I search for the share of Na replaced by Li that gives Na2CrO4 (Cmcm) a volume per atom of 12.47 Å³, within 0.20 Å³. The runs use PBEsol in VASP. Keep in mind that the setup allows 0, 25, 50, 75 and 100 % and nothing else.

At 0 %, the first run comes out at 13.69 Å³. The first run was made at an extreme of the available settings, and the value obtained was too high. Only the settings on one side therefore remain, and 25 % is taken next. It gives 13.18 Å³.

A straight line through the last two results points to about 60 %. I run 50 %, the closest setting available, and it gives 12.47 Å³. This lies within the tolerance, so I stop the search.